**Locating a target electronic permittivity within crystals that contain oxygen**

Using VASP and PBEsol, the electronic permittivity is calculated for candidates from a set of 12 crystals that contain oxygen, one at a time, until a value within 0.10 of 5.11 is found.

For each candidate, the minimum direct gap from earlier calculations is as follows.

| candidate | minimum direct gap (eV) |
|---|---|
| GaBiTeO6 (P312) | 2.33 |
| LuInO3 (R-3) | 2.68 |
| Sc4ZnCdO8 (F-43m) | 2.98 |
| CO2 (P4_32_12) | 6.65 |
| Mg6TeSO12 (R-3) | 2.98 |
| CaAlPO (P6_3mc) | 2.92 |
| K2HBrO (P2_1/m) | 3.59 |
| BeMoO4 (F-43m) | 4.24 |
| KNbO3 (cubic perovskite) | 2.17 |
| SiGeSn2O8 (I-4m2) | 1.64 |
| Hf2CO6 (C222) | 4.59 |
| RbLaTiO4 (I4mm) | 2.50 |

Among crystals that contain oxygen, a larger minimum direct gap has mostly gone with a lower electronic permittivity in earlier results. The next candidate is chosen on this basis.

Run 1, CO2: 3.31. Below target. Selecting a smaller minimum direct gap: Hf2CO6, minimum direct gap 4.59 eV, result 2.91. The result for Hf2CO6 moved away from the target, contrary to the rule of thumb. Minimum direct gap therefore does not determine the outcome alone. The search continues. Since the value falls short of the target, the search moves to a smaller minimum direct gap. GaBiTeO6, at 2.33 eV, gives 5.17. The result agrees with the target of 5.11 within the tolerance. This crystal is therefore the one sought, found after three runs.